Among 10 crystals that contain sulfur, one with an effective hole mass of 0.19 mₑ within 0.04 mₑ is sought. Each candidate is calculated separately using LDA in FLEUR. The geometries were taken from earlier relaxations with r2SCAN+D3(BJ). The following table gives the minimum direct gap of every candidate. These values come from earlier calculations.

```
candidate         minimum direct gap (eV)
GaInS2 (P-3m1)                       0.85
SnS2 (P6_3mc)                        1.36
Al2SeS (P-6m2)                       2.16
MoSeS (C2/m)                         1.40
BiSI (Pnma)                          1.65
HfSeS (P3m1)                         1.46
SnSeS (P3m1)                         1.21
SnS2 (CdI2 type)                     1.70
GaInSeS (P6_3mc)                     0.67
In2SeS (R3m)                         0.45
```

Among crystals that contain sulfur, a larger minimum direct gap has mostly gone together with a larger effective hole mass in earlier results, and the choice was made accordingly.

BiSI is calculated first. Its effective hole mass is 1.32 mₑ. The value is above the target, and In2SeS, with a smaller minimum direct gap of 0.45 eV, is tried next. It gives 0.19 mₑ. The result matches the target of 0.19 mₑ, so this is the crystal sought. The search took two runs.